**Finding the biaxial strain in the (0001) plane at which NbN (WC type) reaches a target volume per atom**

To find the biaxial strain in the (0001) plane that brings the volume per atom of NbN (WC type) to 10.948 Å³ (tolerance 0.010 Å³), we ran a series of r2SCAN calculations in the unnamed code. Within this study, runs can be made at -0.5, 0, +0.5 and +1 % and at no other setting.

We started at +1 %, which gives 11.041 Å³. At this stage the result was too high. It is known that stretching a crystal usually gives it more volume, so 0 % was chosen next, giving 10.859 Å³.

The linear estimate from the last two runs is about +0.49 %. Choosing the nearest setting, +0.5 %, gives 10.949 Å³. After three runs, the setting +0.5 % gives 10.949 Å³, which meets the target of 10.948 Å³.